### Matching a wanted electron affinity within a set of films with (110) faces

This search looks among 12 films with (110) faces for one with an electron affinity of 1.013 eV, within 0.100 eV. Candidates are calculated one by one with HSE06@PBE in GPAW. The crystal structures were relaxed beforehand with another method, PBEsol. Earlier calculations give the band gap of each candidate. The table lists these values.

```
candidate,crystal structure,film,band gap (eV)
SiC(110),zinc blende,"13.9 Å, H-capped",2.606
BeSe(110),zinc blende,5.4 Å,2.645
RbH(110),rock salt,8.4 Å,3.059
ZrO2(110),I4_1/amd,8.5 Å,5.614
Zn5Se3O2(110),–,"10 Å, O at the surface",1.371
RbK2Cl3(110),I4/mmm,12.7 Å,6.178
Cs2SnI4Br2(110),Imm2,6.6 Å,1.588
Zr3Hf2O10(110),–,"7 Å, Hf at the surface",5.248
KNaSe(110),half-Heusler,10.3 Å,2.732
AlGaO3(110),C2/m,11.6 Å,3.723
ZnTe(110),zinc blende,19.3 Å,2.452
Be3Te2Se(110),–,"12 Å, Se at the surface",2.358
```

Among films with (110) faces, a larger band gap mostly goes with a smaller electron affinity. This follows from earlier results and guides the search.

KNaSe(110) is the first candidate. It gives 1.750 eV. Too high. A crystal with a larger band gap is next. AlGaO3(110) has 3.723 eV and gives 3.519 eV. For AlGaO3(110), the value moved away from the target. The rule of thumb fails here, and the band gap alone does not decide the result. The search continues. Since the value is too high, we move to a larger band gap. The candidate is RbK2Cl3(110) (6.178 eV), which gives 0.976 eV. With 0.976 eV, RbK2Cl3(110) meets the target. In total, three runs were made.